The biaxial strain in the (001) plane at which NiPtGe2 (P2_1/m) reaches a target in-plane stress

We sought the biaxial strain in the (001) plane at which the in-plane stress of NiPtGe2 (P2_1/m) reaches -1.85 GPa, within 0.30 GPa, using PBEsol calculations in VASP. The calculations are limited to -1.5, -0.75, +0.75 and +1.5 %.

We started at +0.75 % and obtained 1.70 GPa. So far the result is too high. It is known that more stretching needs more tensile stress. The search therefore moves to -1.5 %. There the value is -3.57 GPa. From the last two runs, a linear estimate puts the target at about -0.77 %. The run at the nearest setting, -0.75 %, yielded -1.77 GPa. This lies within the tolerance of the target value. No further runs are needed.